At which pressure does the lattice parameter c of CoRh (P4/mmm) reach 10.6141 Å, within 0.0100 Å? Calculations with CHGNet 0.3.0 in the chgnet package answer this. Runs are possible at 0, 3, 6 and 12 GPa and at no other setting.

The first run, at 0 GPa, gives 10.6858 Å.

It is known that pressure usually shortens the lattice parameters. Since the value so far is too high, this points the search toward 6 GPa, and that setting gives 10.5457 Å.

A straight line through the last two runs reaches the target at about 3.1 GPa. The nearest available setting is 3 GPa, which gives 10.6124 Å.

The search is therefore complete after three runs, with the result within the tolerance.